We searched 12 crystals that contain lead for a volume per atom of 25.72 Å³ (tolerance 0.90 Å³), calculating one candidate after another with PBE+D3(BJ) in CP2K 2026.2. The table lists the known mean atomic mass of every candidate.

```
candidate    structure  mean atomic mass (u)
PbO2            rutile                 79.73
AlCuPbAs2         Pmmm                 89.51
Ag2Pb           P6/mmm                140.98
SrCaSnPbO6          Cm                 54.96
La5Pb3        P6_3/mcm                164.52
MgPb5Te3Se3       P3m1                140.00
Ca3PbO           Pm-3m                 68.69
ZnPbO2          P4/nmm                 76.14
Cs2CdPbBr6       Fm-3m                106.49
AlAuPbAs2         Pmmm                116.20
GePb3C2           P3m1                119.71
GeSn2Pb3          Imm2                155.27
```

Earlier results for crystals that contain lead suggest that the volume per atom is mostly larger where the mean atomic mass is higher, and the search uses this as a guide.

The first candidate is GeSn2Pb3, with a volume per atom of 36.77 Å³.

The value is too high, so the next candidate, Cs2CdPbBr6, has a lower mean atomic mass (106.49 u). It yields 37.85 Å³.

The result for Cs2CdPbBr6 moved away from the target, against the rule of thumb, so the mean atomic mass is not all that counts. The search continues. As the last value lies above the target, SrCaSnPbO6, with a lower mean atomic mass of 54.96 u, follows. It yields 14.05 Å³.

A linear estimate from the last two points suggests a mean atomic mass near 80.23 u. The closest remaining candidate is PbO2, at 79.73 u, giving 14.62 Å³.

Too low. A higher mean atomic mass should help, so AlCuPbAs2 (89.51 u) comes next, giving 25.72 Å³.

This meets the target of 25.72 Å³, so it is the crystal in question.